For NiCu (P4/mmm), the biaxial strain in the (001) plane is to be found at which the Fermi velocity equals 3.025 ×10⁵ m/s within 0.010 ×10⁵ m/s. Runs are made with PBE in Elk 10.4.9. Prior to these calculations, all structures were relaxed using PBEsol. No settings other than -2.4, -1.6, -0.8 and 0 % are available for runs.

The search is begun at -2.4 %, where 3.150 ×10⁵ m/s is found. At the outermost setting used in the first run, the value came out too high, which leaves only the settings on one side. Of these, -1.6 % is taken next and gives 3.094 ×10⁵ m/s.

From a straight line through the two latest points, the target is expected at about -0.61 %. A run at -0.8 %, the nearest possible setting, gives 3.023 ×10⁵ m/s. Agreement with the target within the tolerance is reached, and the search is closed, three runs having been made.